# BP (wurtzite): the strain along [0001] under uniaxial stress that gives a chosen elastic constant C13

Goal: the strain along [0001] under uniaxial stress at which the elastic constant C13 of BP (wurtzite) reaches 20.84 GPa, within 0.90 GPa. Calculations use PBEsol in Quantum ESPRESSO. The available settings are 0, +1, +2 and +3 %. No others can be run.

Run 1, at 0 %: 28.20 GPa. Run one was at an extreme setting. The value was above the target. Only one direction is left to search. +2 % was tried next. Result: 19.10 GPa. 0 % and +2 % bracket the target. So +1 % is tried next. Result: 23.58 GPa. Result: no available setting fits. The target of 20.84 GPa falls between +1 % and +2 %. Neither result is within the tolerance. Best result: +2 %, with 19.10 GPa. A straight line between the two would hit the target near +1.6 %.

Each run from the steps above is listed here. The order is the order of the runs.

```
strain (%),C13 (GPa)
0,28.20
2,19.10
1,23.58
```